Selection of mercury-doped crystals by maximum gap near the Fermi level

Which of 9 mercury-doped crystals has a maximum gap near the Fermi level of 0.42 eV, within 0.07 eV? The maximum gap near the Fermi level is calculated for one candidate at a time with PBE in the unnamed code. From earlier calculations, the candidates have the following changes in volume per atom.

| candidate | crystal structure | defect | change in volume (%) |
|---|---|---|---|
| LaYAl2O6 | Imm2 | Hg-doped, cell of 40 atoms | 5.3 |
| GaInP2 | R3m | Hg-doped, cell of 28 atoms | -0.4 |
| InBO3 | R-3c | Hg-doped, cell of 40 atoms | 4.6 |
| AlGa2N3 | P6_3mc | Hg-doped, cell of 36 atoms | 2.3 |
| CdS | I-4m2 | Hg-doped, +2% biaxial strain in the (001) plane, cell of 32 atoms | 0.2 |
| GaAlAs2 | R3m | Hg-doped, cell of 28 atoms | 1.5 |
| Al2GaN3 | Cm | Hg-doped, cell of 36 atoms | 2.4 |
| AuPS4 | I-4 | Hg-doped, cell of 24 atoms | 3.2 |
| ScAlIn2N4 | P-42m | Hg-doped, cell of 32 atoms | 3.1 |

The choice is guided by earlier results for mercury-doped crystals, in which the maximum gap near the Fermi level is mostly larger where the change in volume per atom is larger.

Calculation begins with Hg-doped InBO3, whose maximum gap near the Fermi level is 1.62 eV. The value is too high. Hg-doped Al2GaN3 is calculated next, because its change in volume per atom of 2.4 % is smaller. The result is 2.23 eV. Against the rule of thumb, Hg-doped Al2GaN3 lies further from the target, a sign that change in volume per atom is not all that counts. To lower the result, Hg-doped GaInP2, with a smaller change in volume per atom of -0.4 %, is calculated next: 0.42 eV. It is thus the crystal sought, found after three runs.